## Share of Te replaced by S required for a target density in Zn4Te3Se (R3m)

At which share of Te replaced by S does the density of Zn4Te3Se (R3m) reach 4.309 g/cm³, within 0.050 g/cm³? Calculations with PBE in GPAW answer this. Runs are available only at 0, 16.7, 50, 83.3 and 100 %.

Starting at 83.3 % gives a value of 4.568 g/cm³. Since the value is too high and its trend unknown, the next run goes to 16.7 % and gives 5.273 g/cm³. Because the last change moved away from the target, the next run goes to 100 % and yields 4.329 g/cm³. This meets the target of 4.309 g/cm³ within the tolerance, and the search stops after three runs.